The question is at which biaxial strain in the (001) plane the effective electron mass of TaVO5 (Pmc2_1) reaches 1.358 mₑ, within 0.010 mₑ. Calculations with LDA in VASP are used to answer it. The geometries used here come from an earlier relaxation with PBEsol. The accessible settings are limited to 0, +1.5, +3 and +4.5 %.

Starting at 0 %, the calculation returns 1.638 mₑ. The opening run, at an outermost setting, returned a value above the target. All remaining candidates lie on one side of it. The search continues with +3 %, which gives 1.440 mₑ.

The last two runs define a straight line that meets the target at roughly +4.2 %. The setting +4.5 % lies closest to this. It gives 1.362 mₑ. With this value the target is reached within the tolerance. The search is complete.